**Strain along [0001] under uniaxial stress needed to reach a target density in GaInN2 (R3m)**

Using PBEsol in VASP, we determine at which strain along [0001] under uniaxial stress the density of GaInN2 (R3m) comes to 6.582 g/cm³, within 0.006 g/cm³. The data set covers the settings 0, +1.2, +2.4 and +3.6 % and no others.

Run one is made at +3.6 %. It gives 6.454 g/cm³.

The value so far is too low. Since stretching a crystal usually lowers its density, the next setting to try is +2.4 %, which gives 6.499 g/cm³.

The last two results, joined by a straight line, reach the target at about +0.2 %. Taking the nearest available setting, 0 %, gives 6.583 g/cm³.

This is within the tolerance, so the search ends here.

The complete set of runs described here is given in the table that follows, in chronological order.

| strain (%) | density (g/cm³) |
|---|---|
| 3.6 | 6.454 |
| 2.4 | 6.499 |
| 0 | 6.583 |